## Setting the volume per atom of In2SeS (R3m) by varying the share of S replaced by Te

Sought: the share of S replaced by Te that brings the volume per atom of In2SeS (R3m) to 27.76 Å³, within 0.20 Å³. Each run uses PBE+D3(BJ) in VASP. The available settings are 0, 33.3, 66.7 and 100 %. No other setting can be run.

A first run at 33.3 % yields 29.40 Å³. That is too high, and one run does not show which way to go, so a second run follows at 100 %. It gives 32.25 Å³. That moved away from the target. The next run is on the other side, at 0 %, and gives 27.69 Å³. Since the result is within the tolerance, the search ends.

For reference, the runs described so far are listed below in the order of their execution.

| share replaced (%) | volume per atom (Å³) |
|---|---|
| 33.3 | 29.40 |
| 100 | 32.25 |
| 0 | 27.69 |